**Solving for the pressure at which LuScSi2O7 (C2) reaches a target lattice parameter b**

The pressure is varied for LuScSi2O7 (C2). The aim is a lattice parameter b of 8.61 Å, with a tolerance of 0.01 Å. SevenNet computes each run with SevenNet-0+D3(BJ). We can run the calculation at 0, 2, 4 and 8 GPa, and at no other setting.

At 0 GPa, the first run yields 8.67 Å. The value so far is too high. We know that pressure usually shortens the lattice parameters. The next setting is therefore 2 GPa. It gives 8.61 Å. That lies within the tolerance. The search took two runs.